The goal is the strain along [1-100] under uniaxial stress at which Si3N4 (P6_3/m) has a band gap of 4.14 eV, to within 0.01 eV. Each run uses PBEsol in VASP. Only -2.4, -1.2, 0, +1.2 and +2.4 % are open to calculation.

The first run, at −1.2 %, gives 4.11 eV. The result lies below the target. Which way to move is not yet clear, so a second run follows at 0 %. It gives 4.18 eV. No setting meets the target of 4.14 eV. The neighbouring settings −1.2 % and 0 % bracket it, but neither result is within the tolerance. The closer one is −1.2 %, with 4.11 eV. A straight line between the two results reaches 4.14 eV at about −0.7 %.